Using PBEsol in VASP 6.6.1, we search for the biaxial strain in the (11-20) plane at which the extinction coefficient at 193 nm of ZnS (P6_3mc) equals 2.18 to within 0.01. In answering this, we are restricted to the settings at which a run can be made, namely -0.5, 0, +0.5 and +1 %.

At -0.5 %, the first calculation gives a value of 2.20. A value that is too high at an end of the range tells us which way to go, since settings exist on one side only. The next step is +0.5 %, and this run gives 2.15.

Fitting a straight line to the last two points, we expect the target at about -0.10 %, so the next run is at 0 %, the nearest available setting. It yields 2.18. Since this is within the tolerance of the target, the search ends at this point.